## The band gap of crystals that contain magnesium and the choice of a crystal

The task is to find which of 11 crystals that contain magnesium has a band gap of 1.8 eV, within 0.2 eV. The band gap is calculated with PBE in GPAW, one candidate at a time. The structures used here are not relaxed with the present method but had been relaxed earlier with PBEsol. The mean atomic mass is already known for all candidates. It is listed in the following table.

| candidate | structure | mean atomic mass (u) |
|---|---|---|
| K2MgH2F2 | I4/mmm | 20.36 |
| Mg3SO2 | P-3m1 | 22.83 |
| MgCoTe2 | P-4m2 | 84.61 |
| MgZnHg2Te4 | Pmm2 | 125.16 |
| MgZnF4 | I4_1md | 27.61 |
| MgZnGe2O6 | Cm | 33.09 |
| CaMgC2O6 | R-3 | 18.44 |
| MgHgH3F | Amm2 | 41.15 |
| Mg3Se2S | I-4m2 | 43.82 |
| MgZrB2O6 | R-3 | 23.31 |
| CaMgScGe2 | Cmmm | 50.92 |

Earlier results for crystals that contain magnesium show that those with a higher mean atomic mass mostly have a smaller band gap. This guides the choice of the next candidate.

The first candidate is MgCoTe2, whose band gap comes out as 0.0 eV.

The result lies below the target. We therefore turn to a crystal with a lower mean atomic mass, namely CaMgScGe2 (50.92 u), and obtain 0.0 eV.

This is too low, so the next candidate should have a lower mean atomic mass: MgZrB2O6, with a mean atomic mass of 23.31 u. It gives 4.3 eV.

A straight line through the last two results puts the target at a mean atomic mass of about 39.36 u. Of the remaining candidates, MgHgH3F comes nearest, at 41.15 u, and it gives 0.2 eV.

Joining the last two results by a straight line, we expect the target at a mean atomic mass of about 34.19 u. Among those left, MgZnGe2O6 (33.09 u) is nearest and gives 1.9 eV.

With this, the crystal that matches the target of 1.8 eV has been found.